What pressure puts the minimum direct gap of SrCaSn2O6 (P4/mmm) at 2.17 eV? Within 0.04 eV is good enough. We try settings one by one with RPBE in SIESTA. One thing to know: the crystal structures came from an earlier relaxation with PBEsol. Runs are possible at 0, 4, 8 and 12 GPa. That's the full list.

We start at 12 GPa. That gives 2.42 eV.

The first run used the extreme setting. Its value came out too high. That leaves one direction. We try 4 GPa and get 1.84 eV.

A linear estimate from the last two runs says about 8.6 GPa. Closest available is 8 GPa. It gives 2.14 eV.

That is within the tolerance. We stop here.